## Which share of Ru replaced by Cd gives RuO2 (rutile) the required distance to the site's neighbours

We search for the share of Ru replaced by Cd that brings the distance to the site's neighbours of RuO2 (rutile) to 2.210 Å within 0.002 Å, using PET-OMat-S in UPET 0.3.1. We can run calculations only at 0, 6.25, 12.5 and 25 %.

At 0 %, the first run yields 1.981 Å. Because the first run sits at an end of the range and falls short, the search continues on the one remaining side. Setting 12.5 % follows and yields 2.206 Å. We need to go further in the same direction and run 25 %, which returns 2.211 Å. The result lies within the tolerance, which ends the search after three runs.